Locating a specified effective electron mass among crystals that contain potassium

The search covers 14 crystals that contain potassium. Target: an effective electron mass of 0.14 mₑ, tolerance 0.02 mₑ. Each candidate is calculated separately with LDA in SIESTA 5.4.2. Band gap for each candidate, from earlier calculations:

| candidate | band gap (eV) |
|---|---|
| KIn2Cl3 (Immm) | 1.86 |
| KAg2Cl3 (Immm) | 1.60 |
| KMgHBr2 (Pmmm) | 3.92 |
| KMgSb (P4/nmm) | 1.32 |
| K2BaS2 (P-3m1) | 2.78 |
| K2PdC2 (P-3m1) | 1.44 |
| K4Mg4Sb3As (I4mm) | 1.24 |
| K2SiO3 (Cmcm) | 4.62 |
| KNaLi2Te2 (Pmma) | 2.08 |
| KTl2Bi3S6 (C2/m) | 0.58 |
| KLiTe (P4/nmm) | 2.63 |
| KNaNb2O6 (R3) | 2.01 |
| KBiS2 (R-3m) | 1.40 |
| KHF2 (I4/mcm) | 7.26 |

Earlier results for crystals that contain potassium show that a larger band gap mostly goes with a larger effective electron mass. This guides the choice among crystals that contain potassium. Starting with KBiS2, the calculated effective electron mass is 0.22 mₑ. To bring the value down, a crystal with a smaller band gap is taken: K4Mg4Sb3As, at 1.24 eV. Its result is 0.14 mₑ. This is the crystal sought, and the search ends.